The aim is to find the biaxial strain in the (0001) plane at which the volume per atom of LaYScAlO6 (R3) reaches 11.641 Å³, within 0.020 Å³. Calculations with MACE-MPA-0+D3(BJ) in MACE are used to answer this. Runs can be carried out at -0.8, 0, +0.8 and +1.6 %, and at no other settings.

Starting at +0.8 %, the calculation returns 11.889 Å³.

It is known that stretching a crystal usually gives it more volume. With the current value too high, the search therefore continues at -0.8 %, where the result is 11.640 Å³.

Since the target of 11.641 Å³ is met within the tolerance, the search stops here.